Identifying a crystal with a set mean nearest-neighbour distance among crystals of space group R3m that contain arsenic

We seek, among 14 crystals of space group R3m that contain arsenic, a crystal whose mean nearest-neighbour distance equals 2.682 Å to within 0.010 Å. Each candidate is computed in turn with PBE+D3 in SIESTA. Each candidate's mean atomic mass, available beforehand, is tabulated below.

```
candidate     mean atomic mass (u)
K4ZnAsP                      46.81
GaIn4As2P3                   77.18
Al2In3Sb3As2                 91.35
Ga2In3Sb3As2                 99.90
In2AsP                       83.88
Al3InAs2P2                   50.94
Ga5As3P2                     63.53
Ga2In3AsP4                   68.27
In5As3P2                     86.08
Al2AsP                       39.96
Mg2AsCl                      39.75
SnPbAs2                     118.94
Al5As3P2                     42.16
AlInAs2                      72.91
```

Within crystals of space group R3m that contain arsenic, previous results link a higher mean atomic mass mostly to a larger mean nearest-neighbour distance. The next candidate is chosen with this in mind.

We begin with SnPbAs2, obtaining 2.701 Å. Next is Al2In3Sb3As2, whose mean atomic mass of 91.35 u is lower. Its result is 2.678 Å. With this, the crystal sought is found after two runs.